**Screening crystals of three elements for a target minimum direct gap**

The search covers 11 crystals of three elements. The target is a minimum direct gap of 2.21 eV with a tolerance of 0.20 eV, and each candidate is calculated singly with PBEsol+D3(BJ) in GPAW 26.7.0. The atomic positions and cell shapes had been optimised with PBE in advance. For each candidate the mean atomic mass is known in advance, as listed below.

| candidate | structure | mean atomic mass (u) |
|---|---|---|
| Cs2SnI6 | Fm-3m | 127.3 |
| SrMgF4 | Cmc2_1 | 31.3 |
| MgSiP2 | Pna2_1 | 28.6 |
| Sr3CaF8 | Pm-3m | 37.9 |
| SiGeO4 | C2 | 27.5 |
| Mg3AsP | Cmme | 35.8 |
| MgZnO2 | R-3m | 30.4 |
| Na2ZnS2 | Ibam | 35.1 |
| BaSb2O6 | P-31m | 53.0 |
| ZnCdTe2 | R3m | 108.2 |
| Ga5InP6 | Cm | 54.1 |

Earlier work on crystals of three elements links the mean atomic mass to the minimum direct gap inversely. Where the mean atomic mass is higher, the minimum direct gap mostly falls. This guides the selection. First, Ga5InP6 is examined. Its minimum direct gap is 1.02 eV. Too low a value calls for a lower mean atomic mass. The candidate Mg3AsP, with 35.8 u, is calculated next and gives 0.59 eV. The rule of thumb fails for Mg3AsP, whose result lies further from the target. Other factors besides the mean atomic mass must play a role. The search proceeds. Since the result is too low, a candidate with a lower mean atomic mass is chosen. SiGeO4 has a mean atomic mass of 27.5 u and gives 4.51 eV. Fitting a straight line through the last two results points to a mean atomic mass of about 32.4 u. SrMgF4 is the closest candidate left, at 31.3 u, and gives 6.54 eV. For SrMgF4, the value moved the wrong way. The mean atomic mass alone does not determine the result. Further candidates are examined. Since the result is too high, a candidate with a higher mean atomic mass is chosen. Na2ZnS2 has a mean atomic mass of 35.1 u and gives 2.25 eV. This is the crystal that was looked for. No further candidate needs to be examined.